This search looks for the strain along [110] under uniaxial stress that brings the mean nearest-neighbour distance of CaTiO3 (I4/mcm) to 2.0383 Å within 0.0004 Å, using the unnamed code with HSE06. You can choose from -1.5, -0.75, 0, +0.75 and +1.5 %. Other settings cannot be run.

The first run, at 0 %, gives 2.0372 Å. So far the value is too low, and stretching a crystal usually moves its atoms apart. That points to +0.75 % as the next setting, and it gives 2.0381 Å. The result falls within the tolerance, which completes the search.